For Co4NiRh2 (Imm2), we search for the biaxial strain in the (100) plane at which the volume per atom equals 11.79 Å³ within 0.02 Å³. All runs use PET-OMat-S in UPET 0.3.1. Only -2.4, -1.6, -0.8 and 0 % are available as settings for the runs.

We start at 0 % and obtain 11.92 Å³.

We know that stretching a crystal usually gives it more volume. With the current value too high, this points to -0.8 %, which yields 11.78 Å³.

That is close enough to the target 11.79 Å³, and the search ends. It takes two runs in total.